## Exercise: the pressure that gives ZnBeGe2N4 (I-4) a chosen band gap

The band gap of ZnBeGe2N4 (I-4) is to reach 3.842 eV, within 0.010 eV, by a suitable choice of pressure. Calculations with HSE06 in the unnamed plane-wave code find it. The structures had been relaxed beforehand with a different method, r2SCAN. The available settings are limited to 0, 1.5, 3 and 4.5 GPa.

We begin at 0 GPa and obtain 3.825 eV.

The first run, at an end of the range, falls short, so the remaining candidates all lie on one side of it. The next, 3 GPa, yields 3.921 eV.

The target lies between the results at 0 GPa and 3 GPa, so 1.5 GPa, between the two, comes next. It gives 3.874 eV.

Neither 0 GPa nor 1.5 GPa is within the tolerance, although 3.842 eV lies between their results. Of the two, 0 GPa is closer, with 3.825 eV. Straight-line interpolation puts the target at about 0.5 GPa.